# Selection of a crystal with a specified formation energy from crystals that contain molybdenum

The search concerned 11 crystals that contain molybdenum. A formation energy of -1.9904 eV/atom, with a tolerance of 0.0800 eV/atom, was to be found, and the candidates were calculated one at a time at the PBEsol level with VASP. The mean nearest-neighbour distance of each candidate is known from earlier calculations and is listed below.

```json
[
  {"candidate": "TiMo3", "structure": "Pm-3n", "mean nearest-neighbour distance (Å)": 2.57},
  {"candidate": "Re2WMo5", "structure": "P-4m2", "mean nearest-neighbour distance (Å)": 2.56},
  {"candidate": "W2MoSiGe5", "structure": "C2", "mean nearest-neighbour distance (Å)": 2.61},
  {"candidate": "Ti2Nb2MoN5", "structure": "Cm", "mean nearest-neighbour distance (Å)": 2.10},
  {"candidate": "CrW2MoO12", "structure": "P4", "mean nearest-neighbour distance (Å)": 1.77},
  {"candidate": "TiMoSi4", "structure": "F222", "mean nearest-neighbour distance (Å)": 2.50},
  {"candidate": "CrMoO6", "structure": "Pmm2", "mean nearest-neighbour distance (Å)": 1.72},
  {"candidate": "CsVMo2O8", "structure": "P-3m1", "mean nearest-neighbour distance (Å)": 1.90},
  {"candidate": "Mo3N", "structure": "P6_322", "mean nearest-neighbour distance (Å)": 2.06},
  {"candidate": "PtMo2", "structure": "R32", "mean nearest-neighbour distance (Å)": 2.75},
  {"candidate": "RuMoP", "structure": "P-62m", "mean nearest-neighbour distance (Å)": 2.41}
]
```

Since, for crystals that contain molybdenum, a larger mean nearest-neighbour distance has mostly been accompanied by a higher formation energy in earlier results, candidates are chosen with this in view. The search was started with Re2WMo5. Its formation energy was found to be 0.0083 eV/atom. Since the last result was too high, a candidate with a smaller mean nearest-neighbour distance was taken. For CrW2MoO12 (1.77 Å), -1.9620 eV/atom was obtained. This crystal is therefore the one that was sought, and the search is ended.